Our task is to locate the share of Ga replaced by Al that brings the density of GaP (zinc blende) to 3.9 g/cm³, within 0.1 g/cm³, by means of PET-MAD-S 1.6+D3(BJ) calculations in UPET 0.3.1. Calculations are available only at the following settings: 0, 25, 50, 75 and 100 %.

The calculation at 50 %, our starting point, gives 3.3 g/cm³. Because the value is too low and its dependence on the setting is not yet known, a second run follows at 75 %. It gives 2.8 g/cm³.

Drawing a straight line through the two most recent points, we expect the target at roughly 20 %. The closest setting we can use is 25 %. It gives 3.7 g/cm³. The last step went in the right direction but not far enough, so we go further, to 0 %. This gives 4.2 g/cm³. The settings 0 % and 25 % are neighbours, and their results bracket the target of 3.9 g/cm³. Neither result, however, lies within the tolerance. The closer of the two is 25 %, with 3.7 g/cm³. A straight line between the two results reaches the target at about 15 %.